### Adjustment of biaxial strain in the (0001) plane to reach a chosen in-plane stress for GaInP2 (P3m1)

Calculations with PBEsol in VASP serve to establish the biaxial strain in the (0001) plane at which GaInP2 (P3m1) attains an in-plane stress of -1.106 GPa, within 0.200 GPa. The available runs are restricted to the settings -1.5, -0.75, +0.75 and +1.5 %.

The initial run is made at +1.5 % and gives 2.248 GPa. It is known that more stretching needs more tensile stress. With the present value too high, the appropriate next setting is +0.75 %, and it gives 1.156 GPa. A linear estimate from the last two runs places the target near -0.80 %. The closest setting available, -0.75 %, yields -1.224 GPa. The value is within the tolerance of the target, so the search stops here, after three runs in total.